At what pressure does the lattice parameter a of SrTi2PbO6 (P4/mmm) reach 3.934 Å, to within 0.004 Å? This is answered with a series of LAK calculations in VASP. Calculations can be carried out only at 0, 3, 6, 9 and 12 GPa, so any answer is restricted to these settings.

The search begins with a run at 0 GPa. The result is 3.956 Å.

Because pressure usually shortens the lattice parameters and the current value is too high, the workflow selects 3 GPa as the next setting. It returns 3.934 Å. With this value inside the tolerance, the workflow finishes.